## Finding the biaxial strain in the (001) plane that gives HfTi6N7 (I4/mmm) the wanted strain normal to the plane

To find the biaxial strain in the (001) plane that brings the strain normal to the plane of HfTi6N7 (I4/mmm) to 0.6 %, within a tolerance of 0.1 %, a sequence of PET-OMat-S calculations was run with UPET 0.3.1. In practice this question can only be addressed at -2, -1, +1 and +2 %, since these are the only settings at which runs are possible.

The search begins at -2 %, where the result is 1.1 %.

The result so far was too high, and since a crystal that is stretched in a plane usually gets thinner across it, the next run used -1 %, which gave 0.6 %.

This value is within the tolerance of the target, so no further runs were needed, and the search was complete after two runs.